Among 14 crystals that contain tin, one is sought whose effective electron mass equals 0.197 mₑ to within 0.030 mₑ. Candidates are calculated one by one with RPBE in SIESTA. The geometries come from an earlier relaxation with PBEsol.

Values of the minimum direct gap from earlier calculations are given below for all candidates.

| candidate | minimum direct gap (eV) |
|---|---|
| Ca2HfSnO6 (Pmm2) | 3.35 |
| Zn4Cd3SnO8 (Cm) | 1.39 |
| HfSnPb2O6 (P4mm) | 2.67 |
| Si3SnO8 (P3) | 3.64 |
| MgCdGeSnO6 (R3) | 1.73 |
| BaSn2PbO6 (Pmm2) | 1.61 |
| Sn3N4 (I-43d) | 0.51 |
| CaSnO3 (R-3) | 3.55 |
| MgSnO3 (R-3) | 3.05 |
| HfSnPb2O6 (Pmm2) | 2.84 |
| Sr2HfSnO6 (P4/mmm) | 3.74 |
| SrCaSn2O6 (P4/mmm) | 1.53 |
| ZrTi2SnO8 (Pmm2) | 2.37 |
| ZnSnO3 (R-3) | 1.81 |

Among crystals that contain tin, a larger minimum direct gap has mostly gone with a larger effective electron mass in earlier results. The choice of candidates follows this.

The calculation for MgSnO3, the first candidate, yields 0.298 mₑ. This is too high, so a crystal with a smaller minimum direct gap is next: HfSnPb2O6 (P4mm), with 2.67 eV. It gives 0.382 mₑ. The rule of thumb fails for HfSnPb2O6 (P4mm), whose result moved away from the target. The minimum direct gap is therefore only a partial guide, and the search continues. To bring the value down, a candidate with a smaller minimum direct gap is taken: ZnSnO3, at 1.81 eV. The result is 0.204 mₑ. The calculation for ZnSnO3 gives 0.204 mₑ, which meets the target.